Target band gap: candidates among films that contain indium

Which of 8 films that contain indium has a band gap of 0.794 eV, within 0.030 eV? We calculate the band gap one candidate at a time with PBE in Quantum ESPRESSO.

Known values of the mean nearest-neighbour distance, from earlier calculations, are as follows:

```
candidate,crystal structure,film,mean nearest-neighbour distance (Å)
In2SeS(100),Pmn2_1,6.1 Å,2.5076
In2Ag(10-11),P-3m1,8.1 Å,2.8586
In2O3(0001),–,"10 Å, In at the surface",2.0974
Al2In2P3N(11-20),–,"8 Å, N at the surface",2.1838
GaInSe2(110),P4/mmm,5.8 Å,2.7634
InSb(110),zinc blende,7.0 Å,2.8693
Al2InN3(11-20),P3m1,4.9 Å,1.8823
Ti4InSbC2(11-20),P-6m2,4.8 Å,2.2548
```

Among films that contain indium, a larger mean nearest-neighbour distance has mostly gone with a smaller band gap in earlier results, and the search uses this as a guide.

1. Starting with In2O3(0001), we obtain 1.361 eV.
2. This is too high, so the next candidate has a larger mean nearest-neighbour distance: In2SeS(100), with 2.5076 Å. It gives 0.704 eV.
3. Since the value is below the target, we turn to Ti4InSbC2(11-20), with a smaller mean nearest-neighbour distance of 2.2548 Å. It returns 0.000 eV.
4. Contrary to the rule of thumb, the result for Ti4InSbC2(11-20) is further from the target. So the mean nearest-neighbour distance does not fully determine the outcome. The search goes on. To raise the value, the next candidate has a smaller mean nearest-neighbour distance. This is Al2In2P3N(11-20) at 2.1838 Å, giving 0.811 eV.

This crystal falls within the tolerance and is therefore the match. The search took four runs.